Calculations with LDA in GPAW are used to find, among 11 crystals with the zinc-blende structure, one with a bulk modulus of 63 GPa within 7 GPa. Each calculation treats a single candidate.

The volume per atom of each candidate is known from earlier calculations and is listed in the following table.

```
candidate  volume per atom (Å³)
InN                      14.972
SiC                      10.185
HfC                      15.272
BP                       11.337
AlN                      10.293
TiC                      12.546
InAs                     27.266
ZrC                      15.587
TaC                      13.436
HgS                      24.690
HgTe                     33.226
```

Earlier results for crystals with the zinc-blende structure show that those with a larger volume per atom mostly have a lower bulk modulus. This guides the choice of the next candidate.

The first calculation, for HfC, yields a bulk modulus of 173 GPa. Too high a result calls for a larger volume per atom. The candidate HgS, at 24.690 Å³, gives 67 GPa. This is the crystal that was looked for, and the search stops here.